# Adjustment of biaxial strain in the (001) plane to reach a target in-plane stress in ZrHfO4 (P2_1/c)

The aim is to determine at which biaxial strain in the (001) plane the in-plane stress of ZrHfO4 (P2_1/c) reaches 4.127 GPa, within 0.800 GPa. This is addressed with calculations at the CHGNet 0.3.0 level in the chgnet package. Calculations are available only at -3, -1.5, +1.5 and +3 %.

Initially, a run is made at −3 %. It returns −8.546 GPa.

Because more stretching needs more tensile stress, a value that is too low points to +1.5 % as the next setting. This run gives 4.191 GPa. This lies within the tolerance, and no further runs are required.